## The pressure at which Gd2GaAu2P (P-6m2) attains a given lattice parameter a

At what pressure does the lattice parameter a of Gd2GaAu2P (P-6m2) come to 4.2687 Å, within 0.0020 Å? This is settled by calculations with PBEsol in the unnamed plane-wave code. Runs could be performed at 0, 2, 4, 6 and 8 GPa and at no other settings.

At 6 GPa, the first run yields 4.2783 Å.

It is known that pressure usually shortens the lattice parameters. As the current value is too high, the next run uses 8 GPa and gives 4.2697 Å. With this value inside the tolerance, no further runs are needed.